The aim is to find which of 11 crystals that contain germanium has an effective electron mass of 0.61 mₑ, within 0.01 mₑ. The effective electron mass is calculated with LDA in VASP 6.6.1, one candidate at a time.

The band gap of each candidate is already known from earlier calculations and is listed in the table below.

| candidate | band gap (eV) |
|---|---|
| SiGeN2O (Cc) | 3.96 |
| TaInGe2O6 (Fm-3m) | 1.61 |
| ZrGeO4 (Cmmm) | 1.38 |
| Zn4Si3GeAs8 (P-4) | 0.71 |
| LiGe3P3 (Pmc2_1) | 0.63 |
| SiGe3O8 (Immm) | 2.56 |
| SiGePb2O8 (Pm) | 0.33 |
| HfGeO4 (Pc) | 3.82 |
| GeC (R3m) | 1.95 |
| SiGeO4 (C2) | 4.36 |
| ZrSi4GeN8 (R3m) | 1.34 |

In earlier results for crystals that contain germanium, candidates with a larger band gap have mostly had a larger effective electron mass. This is used here to narrow the choice.

Starting with ZrSi4GeN8, we obtain 0.40 mₑ. Since the last result is too low, HfGeO4 is chosen next for its larger band gap of 3.82 eV. The calculation gives 0.61 mₑ. This crystal is therefore the one that was looked for, and the search ends here.